The question was which of 14 gold-doped crystals would reach a change in volume per atom of 0.61 %, to within 0.10 %. To answer it, the change in volume per atom was calculated for one candidate after another with PBE, using VASP 6.6.1.

For each candidate, the distance to the site's neighbours was known from earlier calculations. The values were as follows.

```
candidate	crystal structure	defect	mean distance to neighbours (Å)
MgZnGe2O6	R3	Au-doped, cell of 40 atoms	2.1851
Fe7Co	Im-3m	Au-doped, cell of 32 atoms	2.5793
ZrRuP	P-62m	Au-doped, cell of 27 atoms	2.8386
Ca4Ag2PbBi	R-3m	Au-doped, cell of 32 atoms	3.5170
PbSe	rock salt	Au-doped, cell of 32 atoms	2.9333
In2FeS4	spinel	Au-doped, cell of 28 atoms	2.4880
NiSi2	fluorite	Au-doped, cell of 24 atoms	2.5312
MgIn3Pt2	R3m	Au-doped, cell of 24 atoms	2.8436
Mg2Cd4SeS5	P3m1	Au-doped, cell of 36 atoms	2.5741
TaAl3	Cu3Au type	Au-doped, cell of 32 atoms	2.8494
ZnO	zinc blende	Au-doped, cell of 32 atoms	2.2815
MnNiCl4	Cmmm	Au-doped, cell of 24 atoms	2.6114
SrIr2	cubic Laves	Au-doped, cell of 24 atoms	2.8434
TaRu3	Cu3Au type	Au-doped, cell of 32 atoms	2.8005
```

Earlier results showed a trend for gold-doped crystals: those with a larger distance to the site's neighbours mostly had a smaller change in volume per atom. This guided which candidate was tried.

The first calculation was for Au-doped ZnO, and the result was 1.79 %.

The value was too high. The next candidate therefore had a larger distance to the site's neighbours: Au-doped In2FeS4, with 2.4880 Å, which gave 1.64 %.

Because the result was too high, the search turned to a larger distance to the site's neighbours. Au-doped Fe7Co, with a distance to the site's neighbours of 2.5793 Å, gave 2.84 %.

The result for Au-doped Fe7Co moved away from the target, against the rule of thumb, which showed that the distance to the site's neighbours was not all that mattered. The search continued. To bring the value down, a candidate with a larger distance to the site's neighbours was needed. The choice was Au-doped PbSe, at 2.9333 Å, and its result was -2.08 %.

A linear estimate from the last two results placed the target at a distance to the site's neighbours of about 2.7398 Å. The nearest candidate left was Au-doped TaRu3 (2.8005 Å), which gave 0.57 %.

Since this was close enough to 0.61 %, this crystal was the one looked for and the search ended after five runs.